**Looking through crystals of space group Ccce for a given density**

Among 10 crystals of space group Ccce, which one has a density of 8.9 g/cm³ to within 0.2 g/cm³? We calculate the density with PET-OMat-S in UPET, taking one candidate at a time.

For every candidate we already know the mean atomic mass, as given in the following table.

```
candidate  mean atomic mass (u)
Al4Co                        33
Al4Au                        61
PtPb4                       205
In4Au                       131
PdSn4                       116
IrSn4                       133
PtSn4                       134
Mg4Pd                        41
Al4Cu                        34
Ga4Au                        95
```

For crystals of space group Ccce, earlier results indicate that the density is mostly higher where the mean atomic mass is higher. The choice of candidates follows this trend.

1. The first candidate is PtPb4. Its density is 11.7 g/cm³.
2. To bring the value down, the next candidate is PtSn4, with a lower mean atomic mass, namely 134 u. Its result is 9.0 g/cm³.

With this value inside the tolerance, the search is complete after two runs, and this crystal is the one sought.